For Li2CdSnS4 (Pmn2_1), the biaxial strain in the (010) plane is sought at which the mean nearest-neighbour distance equals 2.411 Å within 0.002 Å. The search uses r2SCAN as implemented in VASP 6.6.1. The available runs are restricted to -1.5, 0, +1.5 and +3 %.

Run one is made at 0 % and gives 2.422 Å. It is known that stretching a crystal usually moves its atoms apart. With the present value too high, the search therefore moves to -1.5 %, which returns 2.412 Å. The target is reached to within tolerance, and the search ends.